Which strain along [0001] under uniaxial stress puts the volume per atom of Al3Pt2 (P-3m1) where we want it

To find the strain along [0001] under uniaxial stress that brings the volume per atom of Al3Pt2 (P-3m1) to 16.384 Å³ (within 0.006 Å³), I ran a series of PBE calculations with SIESTA 5.4.2. The choice is limited to -0.5, 0, +0.5 and +1 %, so any answer has to be one of those.

Starting at +1 %, the run gives 16.502 Å³. At this point the result is too high. The physics helps here: stretching a crystal usually gives it more volume. So 0 % is the sensible next step, and it returns 16.426 Å³. From the last two results, a straight line hits the target at roughly -0.55 %. The nearest setting, -0.5 %, gives 16.387 Å³. The result is within the tolerance around the target, which ends the search after three runs.